Mean nearest-neighbour distance of TiCl4 (P2/c) as a function of share of Cl replaced by Br

At which share of Cl replaced by Br does the mean nearest-neighbour distance of TiCl4 (P2/c) come to 2.41 Å, within a tolerance of 0.01 Å? This is established through calculations with PBE+D3(BJ) using VASP. Results can be obtained at 0, 37.5, 50, 75 and 100 %, and at no other settings.

At 37.5 %, the first run produces a value of 2.31 Å. As the value is too low and the direction of change is not yet known, a second run at 50 % is performed, with a result of 2.34 Å. A straight line through the last two runs reaches the target at about 79 %. The nearest available setting is 75 %, which gives 2.39 Å. The last run approached the target but did not reach it. Continuing in the same direction, a calculation at 100 % returns 2.42 Å. With this result the target of 2.41 Å is met within the tolerance, and the search is complete. Interpolation between the runs places the exact value of 2.41 Å at about 91.7 %.

For reference, the runs are tabulated below in the order of their execution.

```
share replaced (%)  mean nearest-neighbour distance (Å)
37.5                                               2.31
50                                                 2.34
75                                                 2.39
100                                                2.42
```